Finding the right biaxial strain in the (001) plane for the volume per atom of ZrHf2TiO8 (C222)

The aim was a volume per atom of 13.474 Å³ for ZrHf2TiO8 (C222), within 0.008 Å³, by adjusting the biaxial strain in the (001) plane. All runs were PET-MAD-S 1.6+D3(BJ) calculations in UPET. The set-up only allows runs at 0, +0.5, +1 and +1.5 %, so I can't check any intermediate values.

Starting at +1.5 %, I obtained 13.526 Å³.
Because stretching a crystal usually gives it more volume, a value that is too high tells you which side of the range to search. I therefore went to +0.5 % and got 13.425 Å³.
Fitting a straight line to the last two runs points to about +0.99 %. The run at +1 %, as close to that as the settings allow, gave 13.476 Å³.
That falls within the tolerance, so no further runs were needed.

All the runs are set out below in chronological order.

| strain (%) | volume per atom (Å³) |
|---|---|
| 1.5 | 13.526 |
| 0.5 | 13.425 |
| 1 | 13.476 |